## A crystal of specified Young's modulus from crystals of space group Cm

Among 12 crystals of space group Cm, one with a Young's modulus of 38 GPa, within 4 GPa, is sought. Candidates are calculated one at a time with PET-OMAD-S in UPET.

The volume per atom of each candidate is known from earlier calculations:

| candidate | volume per atom (Å³) |
|---|---|
| YAlGaInN4 | 13.726 |
| GeSn3Pb3 | 35.538 |
| TaMoSi2Ge2 | 14.592 |
| ZnHg3Te2S2 | 27.932 |
| Cd3HgS4 | 24.885 |
| Mg6BiSb3 | 26.133 |
| Sb4AsPS4 | 22.859 |
| ZnCd4S5 | 23.518 |
| AlGa2As2P | 21.883 |
| Ge7Pb3C2 | 22.443 |
| ScNbSiGeTe8 | 27.241 |
| Zn2Cd2HgSe3S2 | 24.322 |

In earlier results for crystals of space group Cm, the Young's modulus is mostly lower where the volume per atom is larger. Candidates are chosen accordingly. The first candidate is YAlGaInN4, with a Young's modulus of 124 GPa. Too high. Next is AlGa2As2P, whose volume per atom is larger at 21.883 Å³, giving 97 GPa. To bring the value down, Mg6BiSb3 with a larger volume per atom (26.133 Å³) is calculated next: 47 GPa. A straight line through the last two points calls for a volume per atom of about 26.898 Å³. ScNbSiGeTe8, whose volume per atom is 27.241 Å³, comes nearest and gives 47 GPa. This is too high, so a crystal with a larger volume per atom comes next: ZnHg3Te2S2, with 27.932 Å³. It gives 41 GPa. This crystal meets the target 38 GPa within the tolerance and ends the search after five runs.